Search for a given mean nearest-neighbour distance in crystals that contain yttrium

Which of 10 crystals that contain yttrium reaches a mean nearest-neighbour distance of 2.614 Å, within 0.020 Å? TM calculations in VASP test one candidate at a time.

Already known for all candidates is the mean atomic mass:

| candidate | structure | mean atomic mass (u) |
|---|---|---|
| YN | rock salt | 51.46 |
| Y3ZnN | Pm-3m | 69.22 |
| Y3CuN | Pm-3m | 68.85 |
| Y3CdN | Pm-3m | 78.63 |
| Y3MgN | Pm-3m | 61.01 |
| Y2ScN3 | Immm | 44.13 |
| YTaN2 | P6_3/mmc | 74.47 |
| YCuO3 | cubic perovskite | 40.09 |
| YSc2InN4 | Cmmm | 43.71 |
| YCuO2 | P6_3/mmc | 46.11 |

Since a higher mean atomic mass has mostly meant a larger mean nearest-neighbour distance for crystals that contain yttrium in earlier results, the next candidate is picked by its mean atomic mass. The first candidate, YTaN2, gives 2.266 Å. To go up, the next choice is Y3CdN, whose mean atomic mass of 78.63 u is higher. It gives 2.601 Å. This crystal fits the target, so the search stops here.